Search among crystals of four elements for a set volume per atom

The aim is to find which of 11 crystals of four elements has a volume per atom of 16.11 Å³, to within 0.50 Å³. The volume per atom is calculated for one candidate at a time with PET-OMat-S in UPET 0.3.1.

Known values of mean atomic mass for the candidates are as follows.

```
candidate            mean atomic mass (u)
TiNb3CN3 (P4/mmm)                   47.58
ZrTi2WN4 (P-3m1)                    53.35
Sr2CrMoO6 (Fm-3m)                   41.92
ScZnAlO4 (R3m)                      28.76
InAg4Sn2Sb (I4/mmm)                113.19
Al4NiCu2Ir (Pmmm)                   60.74
Li2GePbS4 (P-42_1m)                 52.74
LiBeAgS2 (I-4m2)                    37.59
Co2CuAg3Sn2 (P-4m2)                 92.81
AgAu4PdSn2 (R3m)                   154.95
Si3Ge2SnN8 (Cm)                     32.88
```

Candidates are picked using a trend seen in earlier results for crystals of four elements, where a higher mean atomic mass mostly goes with a larger volume per atom.

The first calculation, for Al4NiCu2Ir, gives a volume per atom of 13.11 Å³.

This is too low, so a crystal with a higher mean atomic mass is tried next: InAg4Sn2Sb, whose mean atomic mass is 113.19 u. It gives 24.73 Å³.

This is too high, so a crystal with a lower mean atomic mass is tried next: Co2CuAg3Sn2, whose mean atomic mass is 92.81 u. It gives 16.16 Å³.

With this result the crystal sought has been found, and the search ends.